# Looking through sheets that contain zirconium for the right energy above the bulk

In this example we search 12 sheets that contain zirconium for one with an energy above the bulk of 0.443 J/m², within 0.006 J/m². Each candidate's energy above the bulk is calculated in turn with PBE+D3(BJ) in the unnamed code. Before we begin, it helps to look at the mean nearest-neighbour distance of each candidate, known from earlier calculations.

| candidate | form | mean nearest-neighbour distance (Å) |
|---|---|---|
| Zr3TiSe8 | single layer | 2.5600 |
| Zr3HfSe8 | 3 layers | 2.6778 |
| ZrSe3 | single layer | 2.5577 |
| ZrHfTe2Se2 | single layer | 2.7437 |
| ZrSeS | single layer | 2.6034 |
| ZrTeSe | 3 layers | 2.7510 |
| BaZrTe6 | 2 layers | 3.0894 |
| Zr2TeSeS2 | 2 layers | 2.6290 |
| ZrHfTaSe6 | single layer | 2.6332 |
| ZrGeTe4 | 2 layers | 2.7428 |
| ZrSnS4 | single layer | 2.5608 |
| Zr2HfTaS8 | 2 layers | 2.4979 |

A helpful pattern from earlier results on sheets that contain zirconium is that a larger mean nearest-neighbour distance usually comes with a higher energy above the bulk. We follow it when choosing.

The first candidate is Zr3TiSe8. Its energy above the bulk comes out as 0.422 J/m². We are below the target, so we go to ZrSeS, whose mean nearest-neighbour distance is larger at 2.6034 Å. This gives 0.416 J/m². This time the rule of thumb fails: ZrSeS is further from the target than before. So mean nearest-neighbour distance is not all that counts, and we keep going. We are below the target, so we go to Zr3HfSe8, whose mean nearest-neighbour distance is larger at 2.6778 Å. This gives 0.468 J/m². A linear estimate from the last two results suggests a mean nearest-neighbour distance of about 2.6420 Å. Among those left, ZrHfTaSe6 is nearest at 2.6332 Å. Its result is 0.506 J/m². For ZrHfTaSe6, the result moved away from the target, not towards it. The mean nearest-neighbour distance clearly does not tell the whole story, so the search goes on. We are above the target, so we go to Zr2TeSeS2, whose mean nearest-neighbour distance is smaller at 2.6290 Å. This gives 0.446 J/m². That is close enough to the target of 0.443 J/m², so the search ends with this crystal.